We seek the biaxial strain in the (100) plane that brings the mean nearest-neighbour distance of Sr2I2O (Ibam) to 2.814 Å. The tolerance is 0.001 Å. Calculations use MACE-MPA-0 in MACE. Calculations are available only at -0.5, 0, +0.5 and +1 %.

At +0.5 %, the result is 2.808 Å.
Because stretching a crystal usually moves its atoms apart, a result that is too low points to +1 %. That setting gives 2.814 Å.
The tolerance is met, and the search ends here.